For AgCl (rock salt), the task is to tune the biaxial strain in the plane normal to [001] until the pressure is 0.23 GPa, within 0.10 GPa. Each setting is calculated with PBEsol in the unnamed plane-wave code. The available settings are -3, -2.5, -2, -1.5, -1, -0.5, +0.5, +1, +1.5, +2, +2.5 and +3 %, and any answer must come from this list.

A first run at +1.5 % yields -0.58 GPa.

Our current value was too low. Physics helps here: stretching a crystal lowers the pressure in it. That fixes the side of the next setting, -0.5 %, and the run there gave 0.24 GPa. This result is inside the tolerance, so the search is complete.